Finding the biaxial strain in the (0001) plane at which InGaZnO4 (R3m) reaches a wanted strain normal to the plane

This search targets a strain normal to the plane of 0.975 % (within 0.200 %) for InGaZnO4 (R3m), varying the biaxial strain in the (0001) plane. All runs use PET-OMAD-S in UPET 0.3.1. Runs can be performed at -2, -1, +1 and +2 %, but not at any intermediate setting.

We start at -2 %, which gives 1.974 %.

Because a crystal that is stretched in a plane usually gets thinner across it, a value that is too high points toward -1 %. That run gives 0.985 %.

This is within the tolerance, so the search ends here after two runs.